Looking through crystals that contain oxygen for the right density

The task here is to pick out, from 10 crystals that contain oxygen, one with a density of 5.51 g/cm³ to within 0.10 g/cm³. The density is calculated one crystal after another, using PBEsol in VASP 6.6.1. For reference, the mean atomic mass of each candidate, known beforehand:

```
candidate         structure  mean atomic mass (u)
BaMoO3     cubic perovskite                  56.3
Ti8N5O3                R-3m                  31.3
LiTcO3     cubic perovskite                  30.4
LiO2               fluorite                  13.0
AlGa3O6                  R3                  33.2
CuO                  I4/mmm                  39.8
Ga2O                  P-3m1                  51.8
TiO2               P4_2/nmc                  26.6
TiPdO3               I4/mcm                  40.5
Ge2SnO3                P3m1                  52.0
```

The choice leans on earlier results for crystals that contain oxygen, where a higher mean atomic mass has mostly meant a higher density.

Candidate 1 is TiPdO3, with a density of 6.20 g/cm³.

That's too high, so next is a crystal with a lower mean atomic mass: AlGa3O6, at 33.2 u. It gives 5.86 g/cm³.

A linear estimate from the two most recent results suggests a mean atomic mass of approximately 25.7 u. The nearest remaining candidate is TiO2, with 26.6 u, which yields 4.58 g/cm³.

A straight line through the last two results puts the target at a mean atomic mass of about 31.4 u. Among the remaining candidates, Ti8N5O3 comes nearest, at 31.3 u. It gives 5.50 g/cm³.

That is the one. Finished after four runs.